The aim is to find the biaxial strain in the (110) plane at which the density of CaO (rock salt) reaches 3.498 g/cm³, within 0.009 g/cm³. This is determined by calculations with r2SCAN in the unnamed plane-wave code. Results may be obtained at -3.6, -2.4, -1.2 and 0 %, but not at intermediate or other settings.

At −1.2 %, the first run yields 3.437 g/cm³. At this stage the result was too low. It is known that stretching a crystal usually lowers its density. Accordingly, the search moved to −3.6 %, where the calculated value was 3.555 g/cm³.

Drawing a straight line through the two latest results gives about −2.4 % for the target. The run is made at −2.4 %, the nearest available setting, and yields 3.496 g/cm³. This satisfies the tolerance. In total the search comprised three runs.